This search fixes the strain along [11-20] under uniaxial stress for which MoC (WC type) reaches an electron mean free path at 300 K of 22.50 nm, give or take 0.05 nm. Calculations: PBEsol, the unnamed code. The only settings we can calculate are -1.5, -0.75, 0, +0.75 and +1.5 %.

First run at 0 %: 23.25 nm. That is too high, and one run does not show which way to go. A second run at -0.75 % gives 23.55 nm. The linear estimate from the last two runs points to +1.87 %. We run at +1.5 %, the closest setting we have, and get 22.53 nm. This is within the tolerance, so the search stops here.